The task was to find the biaxial strain in the (110) plane that brought the phonon-limited electron mobility at 300 K of GaInN2 (P-4m2) to 2718.67 cm²/(V s), within 20.00 cm²/(V s). Calculations were done with PBEsol in Quantum ESPRESSO 7.5. For the mobility, the bands were fitted to HSE06 in VASP, and the electron–phonon couplings come from a GGA in Quantum ESPRESSO. Runs were possible only at -2, -1, 0, +1 and +2 %.

A first run at 0 % gave 2921.00 cm²/(V s). The value was above the target, and the direction was not yet known, so we tried +2 % next. This gave 3094.82 cm²/(V s). A straight line through the last two runs reached the target at about −2.3 %. The nearest available setting was −2 %, which gave 2602.38 cm²/(V s). Following a straight line through the previous two runs to about −1.1 %, we ran at the nearest setting, −1 %, and obtained 2715.27 cm²/(V s). That result lay close enough to the target of 2718.67 cm²/(V s), so no further runs were made.